For Li6MgF8 (Fm-3m), I'm looking for the biaxial strain in the (110) plane that gives a minimum direct gap of 8.504 eV ± 0.010 eV, using PBEsol in VASP 6.6.1. Calculations were possible at -2, -1, 0, +1 and +2 %, and at no other settings.

At 0 % the result is 8.406 eV. The value is below the target, but one run says nothing about the slope. A second run at −2 % gives 8.525 eV. The target lies between the results at −2 % and 0 %, so next is −1 %, between them. It gives 8.468 eV. Between −2 % and −1 % there is no other setting, and the target of 8.504 eV sits between their results. Neither is within the tolerance. The nearer one is −2 %, giving 8.525 eV. Drawing a straight line between the two gives about −1.6 % for the target.